### Search over share of Zn replaced by Cd for a specified density of ZnS (zinc blende)

At what share of Zn replaced by Cd does ZnS (zinc blende) have a density of 4.162 g/cm³, within 0.030 g/cm³? This is determined by calculation, using PET-OMat-S+D3(BJ) in UPET. The settings that can be calculated are 0, 25, 50, 75 and 100 %. Values in between cannot be run.

The first run, at 50 %, gives 4.531 g/cm³. The value is above the target. With only one point the direction is unknown, so we tried 75 %, which gives 4.663 g/cm³. The last step went the wrong way, so the next run was at 25 %, on the other side. It gives 4.361 g/cm³. The change was in the right direction but insufficient, so we went on to 0 %, which gives 4.157 g/cm³. The result is within tolerance of the target of 4.162 g/cm³, and the search closes here. Interpolation between the runs suggests that 4.162 g/cm³ exactly corresponds to about 0.6 %.

For reference, all runs are tabulated below in chronological order.

```
share replaced (%)  density (g/cm³)
50                            4.531
75                            4.663
25                            4.361
0                             4.157
```